### Screening crystals of space group R-3c by formation energy

Which of 9 crystals of space group R-3c has a formation energy of −1.394 eV/atom, within 0.080 eV/atom? I calculated the formation energy for one candidate at a time, using PBEsol+D3 in SIESTA 5.4.2. Previous calculations provide the volume per atom for all candidates, as follows:

```
candidate	volume per atom (Å³)
Al2O3	8.5
CaCO3	12.0
In2O3	12.9
LaAlSe3	23.4
KBiO3	15.1
LaAlS3	20.0
LiBiO3	12.2
Lu2S3	22.7
LaAlO3	10.7
```

The choice of candidates rests on earlier results for crystals of space group R-3c: those with a larger volume per atom mostly have a higher formation energy.

I started with LaAlS3. Its formation energy comes out as −1.790 eV/atom. Since the value is too low, the next choice is Lu2S3, whose volume per atom is larger at 22.7 Å³. The result is −2.188 eV/atom. Contrary to expectation from volume per atom, the result for Lu2S3 lies further from the target. The search continues with another candidate. Since the value is too low, the next choice is LaAlSe3, whose volume per atom is larger at 23.4 Å³. The result is −1.393 eV/atom. This is the crystal I was looking for, so the search ends here.